This section determines, by PBEsol calculations in VASP, the strain along [1-100] under uniaxial stress that brings the volume per atom of NbSiC2 (R3m) to 12.05 Å³ with a tolerance of 0.01 Å³. The set of permitted settings is limited to -1.5, -0.75, 0, +0.75 and +1.5 %, and any run must use one of these.

The search begins at +1.5 %, where the value is 12.24 Å³. It is known that stretching a crystal usually gives it more volume. With the present value too high, the search therefore moves to +0.75 %, which returns 12.19 Å³.

A straight line through the last two runs reaches the target at about −1.35 %. The nearest available setting is −1.5 %, which gives 12.05 Å³. That lies within tolerance of the target of 12.05 Å³, and the search stops after three runs.

The following table sets out all of the runs above, in the order in which they were performed.

```
strain (%)  volume per atom (Å³)
1.5                        12.24
0.75                       12.19
−1.5                       12.05
```